We want to find, among 12 crystals that contain gallium, a crystal with a density of states near the Fermi level of 0.206 states/eV per atom, allowing 0.040 states/eV per atom either way. The density of states near the Fermi level is calculated one candidate after another with PBEsol in SIESTA. The mean nearest-neighbour distance of every candidate is already known from earlier calculations, and the values are collected in the following table.

| candidate | structure | mean nearest-neighbour distance (Å) |
|---|---|---|
| GaSbAsP | Pmm2 | 2.49 |
| GaAg | Cmmm | 2.74 |
| LiGa2Pt | Heusler | 2.65 |
| ZrGa2 | Fddd | 2.63 |
| LaGaPt2Ge | Pmm2 | 2.66 |
| GaAuTe2 | I4/mcm | 2.86 |
| Ga2CO | P3m1 | 1.98 |
| Zr6Ga2Ag | P-62m | 2.85 |
| GaInSb2N4 | P3m1 | 2.10 |
| GaInAu2O4 | C2/m | 2.05 |
| Ga3AsN2 | P3m1 | 2.04 |
| V6GaPb | Pm-3 | 2.37 |

The search is guided by a trend seen in earlier results for crystals that contain gallium. In these, the ones with a larger mean nearest-neighbour distance mostly have a higher density of states near the Fermi level as well.

We start with GaInAu2O4, for which the calculation gives 0.150 states/eV per atom.

That falls short, so we pick a candidate with a larger mean nearest-neighbour distance, namely GaInSb2N4 (2.10 Å), which yields 0.232 states/eV per atom.

This crystal is therefore the one we were looking for.